Identification of a crystal with a specified electron affinity among films that contain selenium

A crystal with an electron affinity of 4.33 eV, within a tolerance of 0.05 eV, is sought among 9 films that contain selenium. Calculations are performed one crystal at a time, with PBEsol+D3(BJ) in GPAW 26.7.0. All structures were relaxed beforehand with r2SCAN, and these geometries were kept for the present calculations.

Earlier calculations provide the band gap for every candidate, as shown below.

```
candidate        crystal structure    film  band gap (eV)
MgBeSe2(11-20)                P3m1   7.8 Å           3.01
Ga2SeS(110)                 Pmn2_1  10.4 Å           1.42
CdSe(11-20)               wurtzite   4.3 Å           2.34
ZnHgTeSe(11-20)               P3m1  10.8 Å           0.84
LiInSe2(010)                Pna2_1   8.4 Å           1.89
Ag4TeSe(010)                    Pc   8.7 Å           0.57
Zn2TeSe(11-20)                P3m1   4.2 Å           2.72
Cd2TeSe(100)                P4/nmm   8.3 Å           0.91
ZnCdSe2(11-20)                P3m1   8.2 Å           1.72
```

In earlier results for films that contain selenium, the band gap and the electron affinity mostly move in opposite directions: a larger band gap goes with a smaller electron affinity. This trend is used in selecting the next candidate.

A first calculation for Cd2TeSe(100) gave an electron affinity of 3.94 eV.

As the last result is too low, Ag4TeSe(010), with a smaller band gap (0.57 eV), was calculated next and gave 4.32 eV.

The value falls within the tolerance, so the search was stopped at this crystal.